The task was to find, by calculation with LDA in CP2K, the pressure at which KYSn2O6 (Amm2) has a lattice parameter a of 7.92 Å within 0.01 Å. I should say that runs are possible at 0, 2.5, 5 and 7.5 GPa and at nothing in between.

The first run, at 0 GPa, gave 7.99 Å. Up to now the value is too high. It is known that pressure usually shortens the lattice parameters. Following that, the search moves on to 2.5 GPa, where the result is 7.96 Å. The linear estimate from the two latest runs is about 5.8 GPa. At 5 GPa, the nearest setting available, the result was 7.92 Å. This result is close enough to 7.92 Å, so no further runs are needed. The search took three runs in total.